### Searching among crystals of space group R3m that contain carbon for a crystal with a chosen minimum direct gap

Target for this search: a minimum direct gap of 1.570 eV, within 0.090 eV, among 8 crystals of space group R3m that contain carbon. Candidates are calculated in turn with r2SCAN in VASP 6.6.1. All structures come from an earlier relaxation with PBEsol.

Known values of mean atomic mass for the candidates are collected below.

```
candidate  mean atomic mass (u)
HfC                        95.3
LaH3C3O6                   21.1
GeSiC2                     31.2
CaSbCN                     47.0
SiSnC2                     42.7
Al2CS                      24.5
Si3C7                      16.8
Al2TeC                     48.4
```

Guiding the choice is a rule from earlier results for crystals of space group R3m that contain carbon: as mean atomic mass rises, minimum direct gap mostly falls.

For the first candidate, Al2TeC, the minimum direct gap comes out at 0.736 eV. Since the result is too low, GeSiC2 is chosen next for its lower mean atomic mass of 31.2 u, and it gives 3.090 eV. Joining the last two results by a straight line gives a mean atomic mass of about 42.3 u. SiSnC2, with 42.7 u, is nearest among those left and yields 2.515 eV. Too high. Next is CaSbCN, whose mean atomic mass of 47.0 u is higher, with a result of 0.912 eV. Closest so far is CaSbCN, at 0.912 eV. Based on the results and the search rule, the wanted mean atomic mass lies between 42.7 u and 47.0 u, but none of the candidates still untried falls there. The search is therefore closed without a match.